# Finding the biaxial strain in the (001) plane at which Al2O3 (C2/m) reaches a target minimum direct gap

At which biaxial strain in the (001) plane the minimum direct gap of Al2O3 (C2/m) comes to 7.6 eV, within 0.1 eV, is settled here by calculations with GLLB-SC in GPAW 26.7.0. Prior to the calculations reported here, each structure was relaxed with PBEsol. Within this work, runs are possible at 0, +1, +2 and +3 % and at no other settings.

A first run is made at 0 % and gives 8.2 eV. A value that is too high at an end of the range leaves just one direction to go. So the search moves to +2 %. This run gives 7.9 eV. Although the last step moved toward the target, it fell short, and +3 % is tried next, giving 7.6 eV. Here the tolerance is met, and the search stops after three runs in total.

Gathered here, in order of execution, are all the runs discussed in the preceding paragraphs.

\begin{tabular}{lr}
\hline
strain (\%) & minimum direct gap (eV) \\
\hline
0 & 8.2 \\
2 & 7.9 \\
3 & 7.6 \\
\hline
\end{tabular}